At what pressure does the band gap of Zr4HfO10 (R-3m) reach 4.10 eV, within 0.01 eV? We answer this with r2SCAN+D3(BJ)-ATM calculations in the unnamed plane-wave code. The calculations start from structures that had been relaxed with r2SCAN. Runs are limited to 0, 5, 10, 15 and 20 GPa, and no intermediate settings are available.

Starting at 10 GPa, we obtain 4.01 eV. Because this is below the target and one run cannot show the trend, a second run at 5 GPa is needed. It yields 3.96 eV. A linear estimate from the last two results places the target near 19.0 GPa. We therefore run at 20 GPa, the closest available setting, and obtain 4.10 eV. This agrees with the target of 4.10 eV within the tolerance, and the search ends after three runs.

The runs described above are listed in the table below in the order in which they were carried out.

| pressure (GPa) | band gap (eV) |
|---|---|
| 10 | 4.01 |
| 5 | 3.96 |
| 20 | 4.10 |